This search varies the pressure for Ba3ZrTi2O9 (Pmm2). The target is a lattice parameter c of 4.03 Å, give or take 0.01 Å. The calculations use PBE in CP2K. The settings available for runs are 0, 4, 8 and 16 GPa, and no others.

A run at 0 GPa comes first. It gives 4.24 Å. So far the result is too high. Since pressure usually shortens the lattice parameters, the next run uses 4 GPa. The result is 4.18 Å. The last two runs, joined by a straight line, hit the target near 14.0 GPa. The closest available setting is 16 GPa, which gives 4.04 Å. This result meets the target. The search stops after three runs.